**Strain along [001] under uniaxial stress and the uniaxial stress of W3MoSe2S6 (Cm): locating a target value**

The task is to find the strain along [001] under uniaxial stress at which W3MoSe2S6 (Cm) has a uniaxial stress of -1.562 GPa. A deviation of 0.400 GPa is allowed. Each run is a calculation with PBE+D3(BJ), done in VASP. The allowed settings are -1.6, -0.8, +0.8 and +1.6 %. We cannot run a calculation at any other setting.

The first setting is -1.6 %. The value there is -3.735 GPa. The value so far is too low. We know that more stretching needs more tensile stress. So the next setting is +0.8 %, on the side this points to. It gives 1.744 GPa.

A straight line through the last two runs reaches the target at about -0.65 %. The nearest setting available is -0.8 %. It gives -1.826 GPa. The target of -1.562 GPa is reached within the tolerance. The search ends after three runs.